### Progress on finding the share of Zr replaced by Hf that gives ZrO2 (Pca2_1) the wanted band gap

Using PBEsol in the unnamed code, we searched for the share of Zr replaced by Hf that brings the band gap of ZrO2 (Pca2_1) to 4.34 eV, with a tolerance of 0.02 eV. The set of settings we were able to run comprises 0, 25, 50, 75 and 100 % and nothing else.

We began at 75 % and obtained 4.09 eV. As the value fell short of the target and one point could not show the way, we added a run at 100 %, which returned 4.34 eV. That is close enough to the target of 4.34 eV, and no further runs were needed.